Search among films with (11-20) faces for a target ionisation energy

Among 13 films with (11-20) faces, one with an ionisation energy of 4.67 eV within 0.20 eV is sought. HSE06@PBE calculations in GPAW 26.7.0 treat one candidate at a time. Before these calculations, all structures had been relaxed with PBE. Known band gap of the candidates, from earlier calculations:

```
candidate,crystal structure,film,band gap (eV)
SnPb2SeS2(11-20),P3m1,6.4 Å,0.857
SrMoGeO6(11-20),P312,10.3 Å,4.129
AlAuO2(11-20),P6_3/mmc,7.3 Å,1.619
AlSb(11-20),wurtzite,6.6 Å,1.106
Cd5SeS4(11-20),R3m,8.5 Å,2.389
ZnSiN2(11-20),R3m,7.6 Å,2.483
Li3P(11-20),P6_3/mmc,10.6 Å,1.619
MgZnSeS(11-20),P3m1,10.1 Å,3.384
Cs2IF(11-20),R-3m,9.6 Å,4.340
Li2NbSbO6(11-20),R-3,10.4 Å,3.934
BN(11-20),wurtzite,6.4 Å,5.060
ZnCdTe2(11-20),R3m,9.0 Å,2.202
MgZn2CdO4(11-20),P3m1,6.7 Å,2.822
```

Among films with (11-20) faces, a larger band gap has mostly gone with a higher ionisation energy in earlier results. The choice of the next candidate relies on this, within films with (11-20) faces only. Starting with ZnSiN2(11-20), the calculated ionisation energy is 6.50 eV. Above target, so a smaller band gap is needed. SnPb2SeS2(11-20), at 0.857 eV, gives 4.64 eV. The value lies within the tolerance, so this crystal is the answer to the search.